# Mean nearest-neighbour distance of Al9Ir2 (P2_1/c) as a function of strain along [001] under uniaxial stress

Question: at which strain along [001] under uniaxial stress does the mean nearest-neighbour distance of Al9Ir2 (P2_1/c) reach 2.5343 Å, within 0.0007 Å? Answered by calculations with PBE in CP2K. Runs can be made only at -3.6, -2.4, -1.2 and 0 %.

At 0 %, the first run gives 2.5392 Å. Result so far: too high. Known relation: stretching a crystal usually moves its atoms apart. Next setting accordingly: -2.4 %. Value: 2.5298 Å. The last two runs, joined by a straight line, put the target near -1.3 %. Run at -1.2 %, the closest available: 2.5343 Å. The result lies within the tolerance around the target 2.5343 Å. The search stops after three runs.